This search asks which biaxial strain in the (001) plane gives ZnGa4CdO8 (C2/m) a volume per atom of 11.42 Å³, within 0.01 Å³. The calculations are done with PBE in VASP 6.6.1. Runs can be done at -1, -0.5, 0, +0.5 and +1 %, but not at any setting in between or beyond.

A first calculation at 0 % yields 11.34 Å³.

The current result is too low. Given that stretching a crystal usually gives it more volume, the setting +1 % is the sensible next step, and it yields 11.48 Å³.

A straight line through the last two runs reaches the target at about +0.57 %. The nearest available setting is +0.5 %, which gives 11.41 Å³.

This lies within the tolerance, and we stop here after three runs.

The runs discussed so far are summarised below in the order they were done.

\begin{tabular}{lr}
\hline
strain (\%) & volume per atom (Å³) \\
\hline
0 & 11.34 \\
1 & 11.48 \\
0.5 & 11.41 \\
\hline
\end{tabular}